**Matching a wanted band gap within crystals that contain phosphorus**

Which of 12 crystals that contain phosphorus has a band gap of 0.854 eV, within 0.080 eV? The band gap is calculated with PBE in Quantum ESPRESSO, one candidate at a time. The following table lists the mean nearest-neighbour distance of the candidates. All values come from earlier calculations.

```
candidate	mean nearest-neighbour distance (Å)
In2AsP (R3m)	2.61
In3SbP2 (Imm2)	2.63
Ga3SbAsP (P3m1)	2.47
GaIn2P3 (Cmc2_1)	2.45
AlGa3InP5 (Imm2)	2.41
Al4Sb3P (P-43m)	2.54
Ba2TaPO6 (Fm-3m)	2.20
Ba2SbPO6 (Fm-3m)	2.05
BaGaCuP2 (I-4m2)	2.64
Ga5AsP4 (Cm)	2.39
TiP (rock salt)	2.49
AlInP2 (P-4m2)	2.44
```

Earlier work on crystals that contain phosphorus shows a trend. A larger mean nearest-neighbour distance mostly comes with a smaller band gap. The next candidate is chosen with this in mind. We start with TiP. The calculated band gap is 0.000 eV. Too low. The next candidate should have a smaller mean nearest-neighbour distance. Ga5AsP4, at 2.39 Å, gives 1.222 eV. A linear estimate from the last two results points to a mean nearest-neighbour distance near 2.42 Å. The closest remaining candidate is AlGa3InP5 (2.41 Å). Its result is 1.401 eV. This result goes the wrong way. By the rule of thumb, AlGa3InP5 should have come closer. Clearly the mean nearest-neighbour distance is not the only factor. The search continues. Since the result is too high, Ga3SbAsP comes next. Its mean nearest-neighbour distance of 2.47 Å is larger. The calculation gives 0.000 eV. The last two results suggest, on a straight line, a mean nearest-neighbour distance of about 2.43 Å. So AlInP2 comes next, with 2.44 Å. It gives 1.560 eV. Too high. The next candidate should have a larger mean nearest-neighbour distance. GaIn2P3, at 2.45 Å, gives 0.808 eV. The crystal matches the target within the tolerance. The search ends.